### Determination of the biaxial strain in the (10-10) plane that sets the volume per atom of Zn3Cd2O5 (R3m)

Question: at which biaxial strain in the (10-10) plane does the volume per atom of Zn3Cd2O5 (R3m) reach 14.065 Å³, within 0.020 Å³? Calculations with CHGNet 0.3.0+D3(BJ) in the chgnet package are used to answer it. The settings at which a run can be performed are -1.5, 0, +1.5 and +3 %, and no intermediate values are available.

At -1.5 %, the first calculation yields 13.691 Å³. With the result too low, the search turns to the side indicated by physics: stretching a crystal usually gives it more volume. Accordingly, 0 % is run next and returns 13.852 Å³. A straight line through the last two runs reaches the target at about +2.0 %. The nearest available setting is +1.5 %, which gives 13.970 Å³. The last two runs define a straight line that meets the target at about +2.7 %. At +3 %, the nearest setting available, the result is 14.074 Å³. The result matches 14.065 Å³ within the tolerance. The search ends here.